Question: for which thickness of a film with (11-20) faces is the electron affinity of MgCdTe2 (R3m) equal to 3.0 eV, within 0.1 eV? I settle it with calculations at the HSE06@PBE level in GPAW. I did not relax the structures again, as this had been done beforehand with r2SCAN. The settings available to me are 4.6, 6.9, 9.2 and 11.4 Å, and nothing in between.

The first run, at 9.2 Å, gives 3.4 eV. Too high. I need a second run to see which way to move, and at 11.4 Å I obtain 3.5 eV.

Since the last step went the wrong way, I reverse and calculate at 6.9 Å. The result is 3.3 eV. The last step went the right way but not far enough, so I go on to 4.6 Å. It gives 3.0 eV. I am now within the tolerance of the target and stop after four runs.